The aim here is to find the pressure at which SiO2 (P3_221) attains a density of 3.32 g/cm³, to within 0.04 g/cm³. The answer comes from calculations with PBE, run in VASP 6.6.1. Calculations are available only at the following settings: 0, 5, 10 and 20 GPa.

The first run, at 0 GPa, gives 2.48 g/cm³. It is well established that pressure raises the density. As the current result was too low, the setting 5 GPa was the sensible next choice, and it returned 2.79 g/cm³. A linear estimate from the two most recent results points to roughly 13.5 GPa. The closest setting that can be used is 10 GPa, and it yields 3.01 g/cm³. A straight line through the previous two results meets the target at approximately 17.0 GPa. Running at the nearest available setting, 20 GPa, gives 3.35 g/cm³. With this result inside the tolerance, the search is complete after four runs.